Calculations with PBEsol in GPAW were used to determine the biaxial strain in the (110) plane at which ZrGeO4 (I-4m2) attains a volume per atom of 12.248 Å³, within 0.020 Å³. Only the settings -1.5, 0, +1.5 and +3 % are accessible in the present set of runs.

Starting from 0 %, we obtain 12.408 Å³.

At this stage the result was too high. It is known that stretching a crystal usually gives it more volume, so -1.5 % was chosen next, giving 12.252 Å³. The result agrees with the target of 12.248 Å³ within the tolerance, so the search stopped here.